The transverse speed of sound is to be calculated, candidate by candidate, for 10 crystals that contain cobalt until one matches 2.38 km/s within 0.04 km/s. All runs use SevenNet-0 in SevenNet 0.13.0. Below, each candidate is given with its volume per atom from prior calculations.

| candidate | structure | volume per atom (Å³) |
|---|---|---|
| MnCoSn2 | Imm2 | 18.2 |
| MnFeCo2Pt4 | Pmm2 | 13.8 |
| Na3Ti2CoO6 | C2/m | 10.8 |
| CoNi2Pd | P-6m2 | 12.2 |
| Co4Ni | Immm | 10.9 |
| Al4Co | R-3m | 15.0 |
| FeCo4 | I4/mmm | 10.8 |
| Co4Se5S3 | R3 | 15.6 |
| CoPt | P4/mmm | 13.6 |
| TaCo2Ir | P4/mmm | 13.1 |

Guided by earlier results for crystals that contain cobalt, in which the transverse speed of sound is mostly lower where the volume per atom is larger, the search proceeds accordingly.

First, MnFeCo2Pt4 is calculated, yielding 1.72 km/s.

Too low: the next candidate needs a smaller volume per atom. Na3Ti2CoO6, at 10.8 Å³, yields 3.32 km/s.

From a straight line through the latest two points, the target corresponds to a volume per atom of about 12.6 Å³. We calculate CoNi2Pd (12.2 Å³), the closest match, and obtain 2.52 km/s.

A linear estimate from the last two results places the target near a volume per atom of 12.4 Å³. The closest remaining candidate, TaCo2Ir at 13.1 Å³, yields 1.98 km/s.

Within the candidate set, the search yields no hit. The expected volume per atom of the wanted crystal, inferred from the results and the guiding rule, lies between 12.2 Å³ and 13.1 Å³. No untried candidate falls in this range. The closest computed value is 2.52 km/s, for CoNi2Pd.